You wanted to know what strain along [100] under uniaxial stress brings the density of Fe4Co (Fmmm) to 8.143 g/cm³, give or take 0.006 g/cm³. I ran PET-OMat-S calculations in UPET 0.3.1 to find out. The set-up only allows runs at -1.5, 0, +1.5 and +3 %, so I can't check any intermediate values.

To begin with I did a run at -1.5 % and got 8.232 g/cm³. Because stretching a crystal usually lowers its density, a value that is too high tells you which side of the range to search. I therefore went to +1.5 % and got 8.146 g/cm³. That falls within the tolerance, so no further runs were needed.